We look for the biaxial strain in the (001) plane at which the band gap of HfSn3O8 (C222) reaches 2.48 eV, within 0.01 eV, using rev-vdW-DF2 in CP2K 2026.2. Geometries were relaxed with r2SCAN before the runs reported here. The available settings are -2.25, -1.5, -0.75 and 0 %, and runs are limited to these.

Starting at -1.5 %, the calculation yields 2.51 eV. This lies above the target. A second run at 0 % sets the direction and gives 2.44 eV. A straight line through the last two runs reaches the target at about -0.86 %. The nearest available setting is -0.75 %, which gives 2.48 eV. The target of 2.48 eV is thus met within the tolerance after three runs.